The target is a maximum atomic spin moment of 0.89 μB, within 0.06 μB, among 10 crystals that contain hafnium. Each candidate's maximum atomic spin moment is calculated in turn with WC in FLEUR MaX-R8.1. Before these calculations, the structures were relaxed with PBE, a different method.

Below is the density of states near the Fermi level of each candidate, taken from earlier calculations.

| candidate | DOS within 0.2 eV of the Fermi level (states/eV per atom) |
|---|---|
| HfV (CsCl type) | 1.5 |
| Zr2HfVN4 (P4mm) | 0.5 |
| HfCr2AlN4 (P2/m) | 0.2 |
| ZrHfCr2N4 (Cmmm) | 0.4 |
| Hf3VCN3 (Amm2) | 0.4 |
| ZrHfCr2N4 (P2/m) | 0.2 |
| ScHf2V (Pmm2) | 1.1 |
| HfTiCr2N4 (P2/m) | 0.3 |
| Hf2TiMo (Heusler) | 1.7 |
| HfCrCN (P4/mmm) | 0.5 |

For crystals that contain hafnium, earlier results show a smaller maximum atomic spin moment mostly in those with a higher density of states near the Fermi level. The search follows this. The first candidate is ScHf2V, with a maximum atomic spin moment of 1.16 μB. Too high. I moved to a higher density of states near the Fermi level with HfV (1.5 states/eV per atom), which gives 1.56 μB. Against the rule of thumb, HfV moved the value away from the target. The density of states near the Fermi level evidently does not decide alone. I continued from there. Since the value is too high, the next choice is Hf2TiMo, whose density of states near the Fermi level is higher at 1.7 states/eV per atom. The result is 0.89 μB. This crystal is the one being sought, so the search ends after three runs.